Among 11 crystals of space group I-4m2 that contain antimony, one with a density of states near the Fermi level of 0.40 states/eV per atom, within 0.01 states/eV per atom, is sought. Candidates are calculated one at a time with LDA in VASP.

Each candidate's mean atomic mass is known beforehand and listed below.

\begin{tabular}{lr}
\hline
candidate & mean atomic mass (u) \\
\hline
GaGeSbSe4 & 83 \\
In2BSb3 & 101 \\
InB2Sb2As & 76 \\
GaGeSbTe4 & 111 \\
GaSb2As3 & 90 \\
InSb & 118 \\
InGeSbSe4 & 89 \\
GaGeSbS4 & 56 \\
InGeSbTe4 & 117 \\
GaSb & 96 \\
AlSb & 74 \\
\hline
\end{tabular}

In earlier results for crystals of space group I-4m2 that contain antimony, the density of states near the Fermi level is mostly higher where the mean atomic mass is higher. Candidates are chosen accordingly.

The search starts with InGeSbSe4, whose density of states near the Fermi level comes out as 0.22 states/eV per atom. Too low. Next is InGeSbTe4, whose mean atomic mass is higher at 117 u, giving 0.39 states/eV per atom. The result is within the tolerance, and this crystal is the one sought.